Finding a crystal with a wanted maximum zone-centre phonon frequency without LO shift among crystals that contain nitrogen

The question here is which of 12 crystals that contain nitrogen has a maximum zone-centre phonon frequency without LO shift of 409.3 cm⁻¹, within 9.0 cm⁻¹. The maximum zone-centre phonon frequency without LO shift is calculated one candidate at a time with PET-OMat-S in UPET.

For each candidate, the mean nearest-neighbour distance has been calculated before, and the values are given in the table below.

```
candidate           mean nearest-neighbour distance (Å)
YGaIn2N4 (Cm)                                     2.086
BaLi4N2 (I4_1/amd)                                2.106
TiNb6N7 (R-3m)                                    2.200
Y4InN5 (R-3m)                                     2.427
Nb5C2N3 (C2/m)                                    2.191
AlGa3In2N6 (Cm)                                   1.978
TaNbN2 (P4/mmm)                                   2.219
HfNiN2 (I4_1/amd)                                 2.165
Zr3HfC2N2 (Pmm2)                                  2.296
La2AsN (P3m1)                                     2.546
Sc4InN5 (R-3m)                                    2.268
Li4LaNbN4 (P2/m)                                  2.055
```

For crystals that contain nitrogen, previous calculations suggest that a larger mean nearest-neighbour distance usually goes together with a smaller value of the maximum zone-centre phonon frequency without LO shift. The search made use of this trend.

1. The first candidate is Sc4InN5, and its maximum zone-centre phonon frequency without LO shift comes out as 629.6 cm⁻¹.
2. The value is too high. The next choice is therefore La2AsN, which has a larger mean nearest-neighbour distance of 2.546 Å, and its result is 409.4 cm⁻¹.

With this value inside the tolerance, this crystal is the one that was looked for.